### Picking a crystal by its c-axis thermal expansion coefficient at 300 K from crystals of the NiAs type

One of 12 crystals of the NiAs type is wanted whose c-axis thermal expansion coefficient at 300 K is 35 ×10⁻⁶/K within 1 ×10⁻⁶/K. The c-axis thermal expansion coefficient at 300 K comes from PET-OMAD-S runs in UPET, one crystal per run. The shear modulus of each candidate is known from earlier calculations:

| candidate | shear modulus (GPa) |
|---|---|
| BaO | 28.12 |
| TiO | 175.88 |
| TiS | 105.87 |
| NiTe | 36.38 |
| PtPb | 21.93 |
| AlRu | 54.68 |
| CoBi | 56.17 |
| CdSe | 12.29 |
| PdTe | 24.05 |
| VP | 122.11 |
| PdSb | 28.88 |
| RhTe | 36.71 |

In earlier results for crystals of the NiAs type, shear moduli and c-axis thermal expansion coefficients at 300 K mostly move in opposite directions: a higher shear modulus, a smaller c-axis thermal expansion coefficient at 300 K. The selection follows this trend.

1. We start with VP and obtain 3 ×10⁻⁶/K.
2. Below the target. Next is CdSe, whose shear modulus is lower at 12.29 GPa, with a result of 35 ×10⁻⁶/K.

CdSe meets the target with 35 ×10⁻⁶/K, after two runs.